Searching among crystals of two elements for a chosen density

We want to find, among 11 crystals of two elements, one whose density is 14.48 g/cm³ to within 0.50 g/cm³. Each candidate is calculated in turn with vdW-DF in SIESTA. We already know the mean atomic mass of every candidate, as the table below shows.

\begin{tabular}{lr}
\hline
candidate & mean atomic mass (u) \\
\hline
ScN (rock salt) & 29 \\
SrMg3 (Fm-3m) & 40 \\
MgH2 (Pnma) & 9 \\
Li2Mg (cubic Laves) & 13 \\
TaAl3 (I4/mmm) & 65 \\
ZrO2 (P4\_2/nmc) & 41 \\
Al4C3 (R-3m) & 21 \\
LaMg3 (Fm-3m) & 53 \\
Si3N4 (Fd-3m) & 20 \\
IrRu (R-3m) & 147 \\
Nb3Te4 (P6\_3/m) & 113 \\
\hline
\end{tabular}

In earlier results for crystals of two elements, the mean atomic mass and the density mostly rise together, those with a higher mean atomic mass having a higher density. We follow this trend in choosing.

For ZrO2, the first candidate, the result is 5.69 g/cm³. Being below the target, this points to a higher mean atomic mass, so we try Nb3Te4 at 113 u. It yields 6.69 g/cm³. This is too low, so we turn to a crystal with a higher mean atomic mass: IrRu, with 147 u. It gives 16.67 g/cm³. Here the search comes to an end without success. According to the guiding rule and the values computed so far, the wanted crystal should have a mean atomic mass from 113 u to 147 u, but no untried candidate lies in that range. The nearest result was that of IrRu, 16.67 g/cm³.